For Ga4Se3S (P3m1), we search for the biaxial strain in the (0001) plane that gives an effective electron mass of 0.518 mₑ within 0.008 mₑ. The calculations use r2SCAN+D3(BJ) in GPAW. Only the settings -4.5, -3, -1.5 and 0 % are open to calculation.

Our first run uses 0 % and returns 0.239 mₑ. A first result below the target at the outermost setting leaves only one direction open. The search therefore turns to −1.5 % and finds 0.522 mₑ. With this value inside the tolerance, no further run is needed.